The task is to find the share of In replaced by Al that brings the lattice parameter a of In4Sb3N (P-43m) to 5.69 Å, within 0.02 Å. Each run uses PBEsol in VASP 6.6.1. Runs are possible at 0, 25, 75 and 100 % only.

The first run, at 0 %, gives 6.13 Å.
The first result, from a setting at the end of the range, lies above the target. The remaining settings all lie on one side, and the search picks 25 % from them. This run returns 6.00 Å.
The last two runs, joined by a straight line, point to about 85 %. The search takes 75 %, the nearest available, and obtains 5.79 Å.
A straight line through the two latest results meets the target near 99 %. The closest available setting is 100 %, which gives 5.68 Å.
This result is close enough to 5.69 Å, and the search ends after four runs.